**How the pressure can be chosen to give BP (wurtzite) a set density**

The question for BP (wurtzite) is this: at which pressure does its density come to 3.08 g/cm³, within 0.02 g/cm³? Calculations with CHGNet 0.3.0 in the chgnet package will tell us. In answering this, we are restricted to the settings at which a run can be made, namely 0, 2, 4 and 8 GPa.

At 0 GPa, the first calculation gives a value of 2.97 g/cm³. To correct a value that is too low, we use the fact that pressure raises the density. It points to 4 GPa as the next setting, for which we find 3.03 g/cm³. If we draw a straight line through the last two results, it meets the target at roughly 7.3 GPa. We therefore run at 8 GPa, the closest setting available, and obtain 3.11 g/cm³. Between the neighbouring settings 4 GPa and 8 GPa the result passes through the target of 3.08 g/cm³, but neither of them lands within the tolerance. The best we can offer is 8 GPa, at 3.11 g/cm³. A straight line through the two results suggests that the target corresponds to roughly 6.5 GPa.